The strain along [110] under uniaxial stress at which the mean nearest-neighbour distance of Pt (fcc) reaches 2.7535 Å, within 0.0020 Å, is sought by calculations with r2SCAN in the unnamed plane-wave code. The available settings are limited to 0, +1.5, +3 and +4.5 %.

At 0 %, a value of 2.7866 Å is obtained in the first run. The first run was made at one end of the available settings, and its value was too high. Only settings on one side remain, so +3 % was run next. It gave 2.7622 Å. A straight-line estimate through the last two points gives about +4.1 %. The nearest available setting is +4.5 %, and it yields 2.7545 Å. The tolerance is met, and the search is concluded after three runs.

The runs described above are collected in the following table in chronological order.

\begin{tabular}{lr}
\hline
strain (\%) & mean nearest-neighbour distance (Å) \\
\hline
0 & 2.7866 \\
3 & 2.7622 \\
4.5 & 2.7545 \\
\hline
\end{tabular}